**Tuning the mean nearest-neighbour distance of GeC (rock salt) through the share of Ge replaced by Si**

For GeC (rock salt), the mean nearest-neighbour distance is to be brought to 2.0389 Å, within 0.0090 Å, by varying the share of Ge replaced by Si. Calculations with MACE-MPA-0 in MACE 0.3.16 supply the values. Calculations are available only at 0, 25, 50, 75 and 100 %.

Run one is made at 0 % and gives 2.2270 Å. A value too high at the extreme setting leaves settings on one side only. Of these, 25 % comes next. Its result is 2.1843 Å. The last step went the right way but not far enough. The next run, at 75 %, gives 2.0939 Å. The target has not yet been reached in this direction, so 100 %, further along, is tried next and gives 2.0446 Å. This is within the tolerance, and the search ends.